### Finding the share of P replaced by As that gives GaPO4 (P3_121) a chosen maximum zone-centre vibration frequency

For GaPO4 (P3_121), the task is to find the share of P replaced by As at which the maximum zone-centre vibration frequency equals 1145.82 cm⁻¹ to within 10.00 cm⁻¹. The runs below are r2SCAN calculations done in the unnamed code. The runs can only be made at the following settings: 0, 33.3, 66.7 and 100 %.

The first run, at 33.3 %, gives 1184.40 cm⁻¹. That is too high. To find out which way to move, a second run at 0 % is needed. It gives 1187.96 cm⁻¹. Since the last step went the wrong way, the next run is at 66.7 %, on the other side. The result is 1147.51 cm⁻¹. With this result close enough to 1145.82 cm⁻¹, the search ends after three runs.